**Biaxial strain in the (001) plane and the band gap of NaCaAsO4 (Pnma)**

We search for the biaxial strain in the (001) plane that brings the band gap of NaCaAsO4 (Pnma) to 3.38 eV within 0.01 eV, using LDA in CP2K 2026.2. The crystal structures come from an earlier relaxation with PBE. The setup permits calculations at 0, +1.5, +3 and +4.5 % and at no other settings.

At +1.5 %, the first run yields 3.42 eV. That is too high, and one run does not show which way to go, so the second run uses +4.5 %. It gives 3.30 eV. The straight line through the two latest runs hits the target at about +2.5 %. We take +3 %, the nearest setting, and obtain 3.38 eV. That meets the target of 3.38 eV within the tolerance, and the search stops.